The share of As replaced by P is sought at which GaInAs2 (Amm2) has a density of 4.576 g/cm³, with a tolerance of 0.050 g/cm³. Calculations with r2SCAN in the unnamed plane-wave code decide the question. The set of permitted settings is restricted to 0, 12.5, 62.5, 87.5 and 100 %.

Run 1: at 100 %, result 4.474 g/cm³.

With 87.5 %, the next run gives 4.608 g/cm³. This setting was chosen because the first run, made at the outermost available setting, gave a value below the target, which leaves settings on one side only.

The deviation from 4.576 g/cm³ is within the tolerance. The search is complete after two runs.